Which of 16 zinc vacancies has a defect formation energy of 5.916 eV, within 0.100 eV? The defect formation energy is calculated with PBEsol in VASP, one candidate at a time.

Earlier calculations provide the outward shift of the neighbours for each candidate, as listed in the table.

```
candidate   crystal structure                                                                 defect  mean outward shift of neighbours (Å)
MgZn3S4                  P3m1                             Zn vacancy (site 1 of 3), cell of 31 atoms                                 -0.01
ZnIn2S4                     –                                    Zn vacancy, sheet, cell of 27 atoms                                  0.14
ZnCdTe2                  P3m1                                           Zn vacancy, cell of 35 atoms                                 -0.15
Ca2ZnN2                I4/mmm                                           Zn vacancy, cell of 24 atoms                                  0.20
MgZn4SeS4                 R3m                             Zn vacancy (site 4 of 4), cell of 29 atoms                                 -0.02
TiZn2O4                P4_322                             Zn vacancy (6-fold site), cell of 27 atoms                                  0.11
K4ZnAsP                   R3m                                           Zn vacancy, cell of 27 atoms                                 -1.00
BaZn2P2                I4/mmm                                           Zn vacancy, cell of 24 atoms                                  0.05
Mg4Zn3O7                   Cm                             Zn vacancy (site 3 of 3), cell of 27 atoms                                  0.13
Mg3ZnO4                  Cmmm    Zn vacancy, −1% biaxial strain in the (001) plane, cell of 31 atoms                                  0.10
Mg2ZnO3                  Immm  Zn vacancy, +1.5% biaxial strain in the (001) plane, cell of 29 atoms                                  0.13
Zn3CdHgS5                 R3m                             Zn vacancy (site 1 of 3), cell of 29 atoms                                 -0.04
MgZnCd2O4                Amm2                                           Zn vacancy, cell of 31 atoms                                  0.35
ZnCd3S4                 P-43m                                           Zn vacancy, cell of 31 atoms                                 -0.06
Zn6TeSe3S2               P3m1                             Zn vacancy (site 5 of 6), cell of 35 atoms                                 -0.24
Mg3Zn5S8                   Pm                             Zn vacancy (site 5 of 5), cell of 31 atoms                                  0.01
```

Among zinc vacancies, earlier results link a larger outward shift of the neighbours to a higher defect formation energy in most cases. This guides the search.

The search begins with the Zn vacancy in Mg4Zn3O7, which gives a defect formation energy of 4.753 eV.

The result is too low. We turn to a larger outward shift of the neighbours and choose the Zn vacancy in MgZnCd2O4 (0.35 Å). It yields 5.856 eV.

This meets the target of 5.916 eV, so the search ends here.